Target: a band gap of 2.0 eV for HfAl2PbO6 (I-42m), within 0.1 eV. To get there, the pressure is changed and each run is calculated in VASP with PBEsol. We can set up runs at 0, 5, 10 and 20 GPa and at no other setting.

Starting at 0 GPa, the calculation gives 2.4 eV. Too high on the first run, which already used an extreme setting. The remaining choices all lie on one side. Trying 10 GPa: 2.2 eV. A straight line through the last two runs reaches the target at about 20.0 GPa. The nearest available setting is 20 GPa, which gives 2.0 eV. Close enough to 2.0 eV. Stopped after three runs.